# Searching crystals that contain gallium for a chosen band gap

This entry searches 17 crystals that contain gallium for a band gap of 1.86 eV. A deviation of 0.10 eV is accepted. Each candidate is calculated in turn with LAK in VASP. Relaxation of the structures was done separately, with r2SCAN.

Already known for all candidates is the mean atomic mass. It appears in the table.

| candidate | structure | mean atomic mass (u) |
|---|---|---|
| GaInAu2O4 | C2/m | 80 |
| GaInBi2 | P4/mmm | 151 |
| Hf3Ga2 | P4/mbm | 135 |
| ScGaAu | P6_3mc | 104 |
| ZnAlGaO4 | Imma | 32 |
| GaPt3 | I4/mcm | 164 |
| GaAlP2 | P3m1 | 40 |
| AgGaS2 | I-42d | 60 |
| Ga5AsP3N | R3m | 53 |
| AlGaB2N4 | R3m | 22 |
| AlGaIn2As4 | Cm | 78 |
| SrGa2H2 | P-3m1 | 46 |
| Al5GaAs3P3 | P3m1 | 44 |
| Al2GaIn5N8 | Cm | 51 |
| GaAs | wurtzite | 72 |
| Ga3Te2S | P-3m1 | 83 |
| AlGa2BP4 | Cm | 38 |

Earlier results for crystals that contain gallium show a trend. Those with a higher mean atomic mass mostly have a smaller band gap. This guides the choice of candidate.

The calculation for Al2GaIn5N8 comes first. Its band gap is 1.25 eV.

A result that is too low calls for a lower mean atomic mass. The candidate ZnAlGaO4 has 32 u. It yields 4.21 eV.

The linear estimate from the last two results is a mean atomic mass of roughly 47 u. SrGa2H2, with 46 u, is the closest of those left, and its result is 0.00 eV.

The last two results, joined by a straight line, suggest a mean atomic mass of about 40 u. Among those left, GaAlP2 (40 u) is closest, and it gives 2.22 eV.

This is above the target. The next candidate should have a higher mean atomic mass. The choice is Al5GaAs3P3 (44 u), which gives 1.89 eV.

This crystal is the one that was looked for.